Search for the biaxial strain in the (111) plane that brings the maximum zone-centre phonon frequency without LO shift of Mg4TeSe3 (Pm-3m) to 286 cm⁻¹, within 2 cm⁻¹. The values are calculated with HSE06 in the unnamed plane-wave code. Runs can be made only at -2, -1, 0, +1 and +2 %. Settings in between cannot be run.

The first run is at 0 %. It gives 271 cm⁻¹. The result is below the target. To find the direction, a second run is made at −1 %. Result: 279 cm⁻¹.

A straight line through the last two runs reaches the target at about −1.9 %. The nearest available setting is −2 %. It gives 287 cm⁻¹. This lies within the tolerance. The search ends.